At which biaxial strain in the (010) plane does the density of Si3GeSn4 (Pmm2) reach 4.734 g/cm³, within 0.010 g/cm³? Calculations with PBE in VASP answer this. Calculations are available only at the following settings: -2.4, -1.2, 0, +1.2 and +2.4 %.

The first run, at −2.4 %, gives 4.779 g/cm³. The value so far is too high. Since stretching a crystal usually lowers its density, the next run moves to 0 %, which gives 4.626 g/cm³. From the last two runs, a linear estimate gives about −1.7 %. The closest available setting, −1.2 %, yields 4.705 g/cm³. No setting meets the tolerance. The target of 4.734 g/cm³ lies between the results for the neighbouring settings −2.4 % and −1.2 %, but neither is close enough. The nearer one is −1.2 %, with 4.705 g/cm³. A straight line between the two results reaches the target at about −1.7 %.

All runs from this section are collected in the following table in the order they were carried out.

```
strain (%),density (g/cm³)
-2.4,4.779
0,4.626
-1.2,4.705
```